We search 12 crystals of space group P312 for one with a Young's modulus of 142.28 GPa, allowing 5.00 GPa either way. Each candidate is calculated on its own, with SevenNet-l3i5 in SevenNet 0.13.0.

Here is the formation energy for each candidate, as found in earlier calculations:

<table>
<tr><th>candidate</th><th>formation energy (eV/atom)</th></tr>
<tr><td>TaAl10W</td><td>-0.19</td></tr>
<tr><td>MnCdTe2</td><td>-0.19</td></tr>
<tr><td>LaTiAsO6</td><td>-2.54</td></tr>
<tr><td>CrAl10W</td><td>-0.17</td></tr>
<tr><td>Al10WMo</td><td>-0.23</td></tr>
<tr><td>PbSbAsO6</td><td>-1.34</td></tr>
<tr><td>AlGaCu2O4</td><td>-1.70</td></tr>
<tr><td>Pb2SbAs3O12</td><td>-1.30</td></tr>
<tr><td>MnZnTe2</td><td>-0.12</td></tr>
<tr><td>Zr3Hf3O2</td><td>-1.37</td></tr>
<tr><td>SrBiSbO6</td><td>-1.64</td></tr>
<tr><td>AlInCu2O4</td><td>-1.57</td></tr>
</table>

We can use a trend seen in earlier results for crystals of space group P312. Those with a higher formation energy mostly have a lower Young's modulus, which tells us where to look.

We begin with Pb2SbAs3O12, and the result is 123.68 GPa. The value is below the target. We move to a lower formation energy and pick SrBiSbO6, with -1.64 eV/atom, which gives 94.78 GPa. The value for SrBiSbO6 went the wrong way, even though its formation energy suggested otherwise. So the formation energy is not all that counts, and we continue. We are below the target, which points to a lower formation energy. The next candidate is LaTiAsO6, with a formation energy of -2.54 eV/atom, and it gives 140.64 GPa. We have found our crystal, so the search is finished.